I sought, among 15 crystals that contain tantalum, a crystal with a density of states near the Fermi level of 0.548 states/eV per atom within 0.020 states/eV per atom. The density of states near the Fermi level was computed with PBEsol in VASP, one candidate at a time. I begin with the volume per atom of the candidates, known from earlier calculations and given in the table below.

| candidate | structure | volume per atom (Å³) |
|---|---|---|
| Ti2Ta2NiIr5 | P4mm | 14.810 |
| ZrTaNb2N4 | P4/mmm | 10.803 |
| Ta4AlInC2 | P-6m2 | 14.708 |
| TaNbO4 | Cmmm | 11.676 |
| TaNiGe | P6_3mc | 14.118 |
| TaNb3VN5 | Cm | 10.236 |
| TiTaRuW | F-43m | 15.278 |
| TaWMoP3 | P-6 | 14.631 |
| Ta2W3 | Fmmm | 16.390 |
| TaNbMoSi6 | P2 | 13.983 |
| Ta4VN5 | P-6m2 | 10.251 |
| Ta2WN3 | P-6m2 | 10.462 |
| Ba2TaAsO6 | P4/mmm | 13.897 |
| TiTa3C4 | Cmmm | 10.725 |
| Ta2VWC2 | P3m1 | 12.579 |

To choose among the candidates, I rely on a trend seen in earlier results for crystals that contain tantalum: where the volume per atom is larger, the density of states near the Fermi level is mostly higher as well.

I began with Ta4AlInC2, for which the density of states near the Fermi level comes out as 0.385 states/eV per atom. This is too low, so I turned to a crystal with a larger volume per atom: TiTaRuW, whose volume per atom is 15.278 Å³. It gives 0.548 states/eV per atom. This crystal is the one sought, and two runs were enough to find it.